# NiCu3 (Cmmm): finding the pressure that gives the wanted Fermi velocity

The task: find the pressure at which NiCu3 (Cmmm) has a Fermi velocity of 5.55 ×10⁵ m/s, within 0.01 ×10⁵ m/s. We use WC in FLEUR for each run. The crystal structures were relaxed beforehand with a different method, r2SCAN. Only a fixed set of settings can be run: 0, 1.5, 3, 4.5 and 6 GPa.

First run: at 0 GPa, we get 5.43 ×10⁵ m/s. Since the first setting was at the end of the list and gave a value that is too low, the remaining settings all lie on one side. We take 1.5 GPa. The result is 5.47 ×10⁵ m/s. A straight line through the last two points meets the target at roughly 4.5 GPa. So we try 4.5 GPa next. The result is 5.54 ×10⁵ m/s. This is close enough to the target of 5.55 ×10⁵ m/s, and we stop after three runs.